### Selecting one of the crystals of space group Cc by its minimum direct gap

The aim is to find, among 9 crystals of space group Cc, one with a minimum direct gap of 6.0 eV ± 0.1 eV. Candidates are calculated one by one with LAK in VASP 6.6.1. All structures had first been relaxed using r2SCAN. The candidates and their known mean atomic mass are listed here.

| candidate | mean atomic mass (u) |
|---|---|
| SnSiO4 | 35.13 |
| AgHgAsS3 | 79.93 |
| SiGeSnS6 | 45.75 |
| Si5GeN8 | 23.22 |
| HfSi3Ge2N8 | 37.15 |
| Si3Ge2SnN8 | 32.88 |
| NbVO5 | 31.98 |
| Si5GeP8 | 32.92 |
| SiO2 | 20.03 |

Earlier data on crystals of space group Cc show a trend. A higher mean atomic mass mostly comes with a smaller minimum direct gap.

First candidate: NbVO5. Result: 2.6 eV.

The value is below the target, so we pick a lower mean atomic mass. SiO2 has 20.03 u and gives 6.0 eV.

This is the crystal sought. The search ends after two runs.